The aim is a density of states near the Fermi level of 0.707 states/eV per atom for TaNb2P3 (I4/mmm), within 0.004 states/eV per atom, by changing the pressure. Each setting was calculated with PBEsol, using GPAW. One thing to be aware of is that the setting cannot be varied freely. Runs are possible at 0, 4, 8 and 12 GPa and at no other values.

A first run at 0 GPa gives 0.765 states/eV per atom. Starting at an extreme setting has a useful consequence here: the value was too high, so every remaining candidate lies on the same side. The next run used 4 GPa and returned 0.731 states/eV per atom. A linear estimate from the last two runs suggests 6.8 GPa. I ran the nearest available setting, 8 GPa, and got 0.705 states/eV per atom. That is within the tolerance, so the search stops here.